### Selecting from crystals of space group Cmmm that contain boron by formation energy

Using UPET 0.3.1 with PET-OMat-S, the workflow calculates the formation energy of 11 crystals of space group Cmmm that contain boron one by one until it finds a value of -0.47 eV/atom, within 0.03 eV/atom.

As a starting point, the workflow draws on earlier calculations of the mean nearest-neighbour distance, listed here for every candidate.

| candidate | mean nearest-neighbour distance (Å) |
|---|---|
| CdOs4PbB4 | 2.21 |
| Mg3FeB8 | 1.96 |
| YMg2B6 | 2.05 |
| ThFeB4 | 1.98 |
| AlMo2B2 | 2.13 |
| CdFe4PbB4 | 2.13 |
| ZrTiNb2B8 | 2.00 |
| Mn2InB2 | 2.09 |
| ZrTi2NbB8 | 1.98 |
| AlFe2B2 | 2.00 |
| Sc2InBN4 | 2.04 |

Earlier results for crystals of space group Cmmm that contain boron indicate that a larger mean nearest-neighbour distance mostly goes with a higher formation energy, and the workflow uses this to choose among the candidates.

The first candidate is CdFe4PbB4, whose formation energy comes out as 0.01 eV/atom. With the last result too high, ZrTiNb2B8 is chosen next for its smaller mean nearest-neighbour distance of 2.00 Å. Its calculation gives -0.86 eV/atom. The linear estimate from the last two results is a mean nearest-neighbour distance of about 2.06 Å. Among those left, YMg2B6 lies closest (2.05 Å) and gives -0.26 eV/atom. A straight line through the last two results puts the target at a mean nearest-neighbour distance of about 2.03 Å. Of the remaining candidates, Sc2InBN4 comes closest with 2.04 Å, and it gives -0.49 eV/atom. The target is met by Sc2InBN4, with -0.49 eV/atom, and the workflow finishes after four runs.